# Minimum direct gap as a selection criterion for crystals that contain carbon

The task is to find, among 14 crystals that contain carbon, one with a minimum direct gap of 1.766 eV to within 0.300 eV. Candidates are calculated one by one with PBE0@PBE in GPAW. The geometries were taken from an earlier relaxation with r2SCAN. The candidates and their known mean atomic masses are listed here.

| candidate | mean atomic mass (u) |
|---|---|
| SnC (P3m1) | 65.36 |
| CaC2 (C2/c) | 21.37 |
| MgAl2C2 (P-3m1) | 20.46 |
| Si6GeC5 (P31m) | 25.10 |
| HfSiC2 (P6_3mc) | 57.65 |
| CaCd2C3N6 (C2/m) | 32.08 |
| SiCO4 (P2_1) | 17.35 |
| GeC (P3m1) | 42.32 |
| CO2 (C222_1) | 14.67 |
| Si2GeCO8 (C2) | 22.40 |
| SrP2C (R-3m) | 40.39 |
| CaCN2 (R-3m) | 20.03 |
| SrAs2C (R-3m) | 62.37 |
| SrC2 (I4/mmm) | 37.21 |

Among crystals that contain carbon, a higher mean atomic mass has mostly gone with a smaller minimum direct gap in earlier results, and the choice is guided by this.

For CaCN2, the first candidate, the minimum direct gap comes out at 6.373 eV. With the result above the target, GeC follows, having a mean atomic mass of 42.32 u, which is higher. Its result is 4.955 eV. The result exceeds the target. The next candidate is therefore SrAs2C, whose mean atomic mass is higher at 62.37 u, and it yields 1.924 eV. That result is within the tolerance, and this crystal is therefore the one sought.